Which of 15 crystals of space group I4/mmm has a mean nearest-neighbour distance of 2.4406 Å, within 0.0300 Å? Candidates were calculated one at a time using LDA in Quantum ESPRESSO. The table below gives the known mean atomic mass for every candidate.

| candidate | mean atomic mass (u) |
|---|---|
| Sc2SeO2 | 40.2 |
| Nb2O5 | 38.0 |
| Ni | 58.7 |
| ZrTi2N3 | 38.2 |
| ScNi2Si2 | 43.7 |
| V2O5 | 26.0 |
| CsBrF | 77.3 |
| HfPd2Si2 | 89.5 |
| LaNi2Si2 | 62.5 |
| HfAu2 | 190.8 |
| Li2SiN2 | 14.0 |
| YNi2Si2 | 52.5 |
| Ga2SeO2 | 50.1 |
| CaRh2Si2 | 60.4 |
| CaRh2Ge2 | 78.2 |

The choice was guided by earlier results for crystals of space group I4/mmm, among which a higher mean atomic mass mostly went with a larger mean nearest-neighbour distance.

The search started with HfAu2, which gave 2.8455 Å. Since the value exceeded the target, HfPd2Si2 was chosen for its lower mean atomic mass of 89.5 u. The result was 2.4387 Å. The result met the target of 2.4406 Å within the tolerance, so this was the crystal being sought.